Which of 14 crystals of space group C2 reaches a bulk modulus of 60.17 GPa within 5.00 GPa? I address this with GFN1-xTB calculations in tblite, one candidate after another.

From earlier calculations, I have the following values of volume per atom for the candidates.

```
candidate     volume per atom (Å³)
AlGa3In2P6                  23.204
ScAlGa2In4N8                13.556
SiGe7Sn2C10                 12.425
Al2Ga3In3P8                 23.288
Al2Ga4SbAs4P                23.738
Al5As2P3                    21.433
Zr3HfSe7S                   25.934
Al2Ga2SbAsP2                23.105
SiGe4Sn                     22.410
HfTi5C2N2                   11.722
Ga3In2P5                    23.630
Al2Ga2SbAs3                 23.865
AlGa3In6P10                 24.492
Al2AsP                      21.460
```

For crystals of space group C2, earlier results indicate that the bulk modulus is mostly lower where the volume per atom is larger. This guides my choice.

I begin with ScAlGa2In4N8 and find a bulk modulus of 85.36 GPa.

The value lies above the target, so I select Al5As2P3, with a larger volume per atom of 21.433 Å³. I find 69.18 GPa.

The last two results, joined by a straight line, place the target at a volume per atom of roughly 25.819 Å³. I take Zr3HfSe7S, whose volume per atom of 25.934 Å³ is closest, and obtain 39.96 GPa.

A linear estimate from the last two points gives a volume per atom of about 22.821 Å³. I therefore calculate Al2Ga2SbAsP2, with 23.105 Å³ the closest remaining, and get 67.56 GPa.

From a linear estimate based on the last two results, I expect the target near a volume per atom of 23.862 Å³. The nearest remaining candidate is Al2Ga2SbAs3, at 23.865 Å³, which yields 60.93 GPa.

I therefore take this crystal as the one I was looking for, since its result meets the target within the tolerance. In total I made five runs.